Target uniaxial stress of Al2Ga2AsN3 (Cm): scan over strain along [001] under uniaxial stress

Calculations with PET-OMAD-S in UPET were used to find the strain along [001] under uniaxial stress giving Al2Ga2AsN3 (Cm) a uniaxial stress of −1.300 GPa, within 0.300 GPa. Runs were possible only at the following settings: -1.5, -0.75, +0.75 and +1.5 %.

The run at +1.5 % came first and gave 2.701 GPa. Because more stretching needs more tensile stress and the value so far was too high, the setting +0.75 % was tried next. It gave 1.391 GPa.

From the last two runs, a linear estimate pointed to about −0.79 %. At −0.75 %, the nearest setting available, the result was −1.492 GPa. The result fell within the tolerance, and no further runs were needed.